The task is to pick out, among 11 crystals that contain beryllium, one with a refractive index of 2.93, within 0.03. Each candidate is calculated in turn with PBEsol in the unnamed code.

What earlier calculations tell us about the band gap of the candidates is summarised in this table.

| candidate | structure | band gap (eV) |
|---|---|---|
| Be4S3O | P-43m | 2.32 |
| Zn3Be2SeS4 | I-4m2 | 2.71 |
| MgBe2N2 | P-3m1 | 4.02 |
| Mg4BeSe5 | I-4 | 2.65 |
| MgBeC4 | Cmmm | 1.86 |
| Be4CdSe4S | Imm2 | 2.22 |
| MgBe2P2 | P-3m1 | 0.56 |
| ZnBeTe2 | Pmc2_1 | 1.58 |
| MgBe4CdTe6 | P3 | 2.02 |
| ZnBe3SeS3 | R3m | 1.37 |
| ZnBeCdTe3 | Cc | 1.54 |

In earlier calculations on crystals that contain beryllium, a larger band gap has mostly been accompanied by a lower refractive index, which gives the search a sensible direction. To start with, Zn3Be2SeS4 is calculated and gives 2.44. The value lies below the target. A smaller band gap is needed, and ZnBeCdTe3, with 1.54 eV, gives 2.92. That falls inside the tolerance, so this is the crystal the search set out to find.